Pressure as a handle on the density of Ni8SiGe3 (P-6m2)

At which pressure does the density of Ni8SiGe3 (P-6m2) come to 8.9 g/cm³, within 0.1 g/cm³? Calculations with PBE in CP2K 2026.2 answer this. Keep in mind that calculations are possible at 0, 4, 8 and 12 GPa only.

Starting at 0 GPa, the result is 8.3 g/cm³. So far the result is too low, and it is known that pressure raises the density. The search therefore continues with 4 GPa and obtains 8.5 g/cm³.

A straight line through the last two runs reaches the target at about 12.0 GPa. The nearest available setting is 12 GPa, which gives 8.9 g/cm³. That is close enough to 8.9 g/cm³ to lie within the tolerance, so the search stops after three runs.